For TiSiGe (P2), the question was which pressure would bring the lattice parameter a to 4.79 Å, within 0.01 Å. Runs with PET-OMat-S in UPET 0.3.1 were made to settle it. Runs could be carried out only at 0, 4, 8 and 12 GPa, so the search was restricted to these settings.

Starting at 8 GPa, we found 4.83 Å.

At this stage the value was too high. It is known that pressure usually shortens the lattice parameters. The search therefore continued with 12 GPa, and the result was 4.79 Å. This was within the tolerance of the target, and the search ended after two runs.